Searching crystals that contain aluminium for a given volume per atom

Here the question is which of 15 crystals that contain aluminium has a volume per atom of 13.9 Å³, within 0.8 Å³. To answer it, I calculate the volume per atom with MACE-MPA-0 in MACE, one crystal at a time. The following list shows the mean atomic mass of all candidates, which is available before the search begins.

| candidate | mean atomic mass (u) |
|---|---|
| ZnAlCo (half-Heusler) | 50.4 |
| AlGa2As2P (Pm) | 57.9 |
| AlIn2Sb3 (P3m1) | 103.7 |
| BeAl2O4 (P2_1/m) | 18.1 |
| Al3InCd2O8 (Cm) | 39.2 |
| Al6Ni (Cmcm) | 31.5 |
| LiHf2AlO6 (P4/mmm) | 48.7 |
| Al2GaIn3Cu6O12 (P-31m) | 43.4 |
| Al3Ga3In2N8 (P-4) | 39.5 |
| ScAlO3 (Imma) | 24.0 |
| Al3CoNiPt (C2/m) | 65.6 |
| YZr2Al3Ni3 (Imm2) | 58.7 |
| LuYAl2O6 (Fm-3m) | 41.4 |
| GaAlSb2 (Pmc2_1) | 85.1 |
| Sc2Al3BN6 (P3m1) | 22.1 |

Earlier results on crystals that contain aluminium link a higher mean atomic mass to a larger volume per atom in most cases, and I rely on that when picking candidates.

First I calculate AlIn2Sb3, which gives 33.9 Å³. Since the value is too high, I choose a crystal with a lower mean atomic mass, namely Al3Ga3In2N8 at 39.5 u. Its result is 12.2 Å³. The linear estimate from the last two results is a mean atomic mass of about 44.5 u. Among the remaining crystals, Al2GaIn3Cu6O12 with 43.4 u is nearest, and its result is 12.5 Å³. To bring the value up, I go to a crystal with a higher mean atomic mass: LiHf2AlO6 (48.7 u). It gives 13.5 Å³. This is the crystal I was looking for, so the search ends here.